Among 9 crystals that contain tin, we look for one whose mean nearest-neighbour distance equals 2.5497 Å to within 0.0300 Å. The mean nearest-neighbour distance is calculated with SevenNet-l3i5 in SevenNet 0.13.0, one candidate after another. The mean atomic mass of each candidate is known beforehand and is listed below.

\begin{tabular}{lrr}
\hline
candidate & structure & mean atomic mass (u) \\
\hline
NiCuSn2 & Pmma & 90 \\
Ge3Sn & Cm & 84 \\
NiAg2Sn & Pmm2 & 98 \\
CuAg2Sn & Pmm2 & 99 \\
La2ZnSnO6 & R-3 & 56 \\
SiSnPb2O8 & P2 & 57 \\
AgSn & NiAs type & 113 \\
Ag3Sn & Fm-3m & 111 \\
InCuAgSn & Pmn2\_1 & 101 \\
\hline
\end{tabular}

Within crystals that contain tin, earlier results show that a larger mean nearest-neighbour distance is mostly found together with a higher mean atomic mass, and we let this guide the choice.

We start with InCuAgSn, whose mean nearest-neighbour distance comes out as 2.7254 Å. As the last result is too high, we pick NiCuSn2, whose mean atomic mass of 90 u is lower, and find 2.5579 Å. That falls within the tolerance, so the search ends here with this crystal after two runs.